The question is at which share of Sb replaced by Bi the volume per atom of V3Sb2 (R-3m) reaches 18.01 Å³, within 0.07 Å³. Calculations with r2SCAN in VASP answer it. Runs could be performed at 0, 25, 50, 75 and 100 % and at no other settings.

Starting at 0 %, the result is 17.80 Å³. The value from the first run, made at an extreme setting, lies below the target. With the search thus confined to one side, 50 % follows and gives 18.27 Å³. By a linear estimate from the last two runs, the target lies at about 22 %. The nearest setting, 25 %, yields 18.02 Å³. With this value inside the tolerance, no further runs are needed.

Each run described above appears in the table below, in the order carried out.

| share replaced (%) | volume per atom (Å³) |
|---|---|
| 0 | 17.80 |
| 50 | 18.27 |
| 25 | 18.02 |